The question here is which of 11 crystals of space group R32 has a mean nearest-neighbour distance of 2.544 Å, within 0.020 Å, where the mean nearest-neighbour distance is calculated with PET-OMat-S in UPET one candidate at a time.

Each candidate's mean atomic mass is known in advance, as shown in the following table.

\begin{tabular}{lr}
\hline
candidate & mean atomic mass (u) \\
\hline
GaIn3O6 & 51.02 \\
Cr3Mo3Sn2 & 85.16 \\
AlFeO3 & 26.16 \\
Ta3P2C & 102.80 \\
TaNb5N6 & 60.79 \\
Ni3SeS & 57.42 \\
Ag3BO3 & 54.63 \\
CrFeO3 & 31.17 \\
LaScAl2O6 & 33.38 \\
GaInO3 & 46.51 \\
Pd6TeSe5 & 96.75 \\
\hline
\end{tabular}

Among crystals of space group R32, a higher mean atomic mass has mostly gone together with a larger mean nearest-neighbour distance in earlier results. We use this to choose the next candidate.

Starting with GaInO3, the mean nearest-neighbour distance is 2.058 Å. Because the result is too low, we choose Pd6TeSe5 next, whose mean atomic mass of 96.75 u is higher. Its value is 2.654 Å. Drawing a straight line through the two latest results suggests a mean atomic mass of roughly 87.48 u. The closest remaining crystal is Cr3Mo3Sn2, at 85.16 u, which yields 2.546 Å. Since the result agrees with the target value, 2.544 Å, within the tolerance, this is the crystal we wanted.